**In search of the right pressure: the band gap of Cl (Cmce)**

Using r2SCAN in GPAW, I looked for the pressure at which the band gap of Cl (Cmce) equals 2.970 eV to within 0.010 eV. The geometries were relaxed beforehand, using HSE06+D3. The settings available to me were limited to 0, 1.5, 3 and 6 GPa.

At 0 GPa, the result is 3.081 eV. At the edge of the available range, the first setting gives a value above the target. The search is thus restricted to one side. Setting 3 GPa is tried next and yields 2.933 eV.

The target falls somewhere between 0 GPa and 3 GPa. At 1.5 GPa, between the two, I get 2.973 eV. This falls within the tolerance, and I stopped there. Between the runs, an interpolation puts the exact value of 2.970 eV at roughly 1.61 GPa.